## Setting the surface energy of VW2CN2 (Amm2) through the thickness of a film with (010) faces

At which thickness of a film with (010) faces does the surface energy of VW2CN2 (Amm2) reach 3.02 J/m², within 0.01 J/m²? We answer this with PBEsol calculations in VASP. The available settings are 4.3, 5.7, 7.1 and 8.5 Å. No other settings can be run.

We start at 4.3 Å. The result is 3.20 J/m². The first run was at an end of the available range, and the result came out too high. This leaves settings on one side only. The next choice is 5.7 Å, which gives 3.07 J/m². The step helped but was not enough. A run further on, at 8.5 Å, gives 3.02 J/m². That is close enough to 3.02 J/m². No further runs are needed.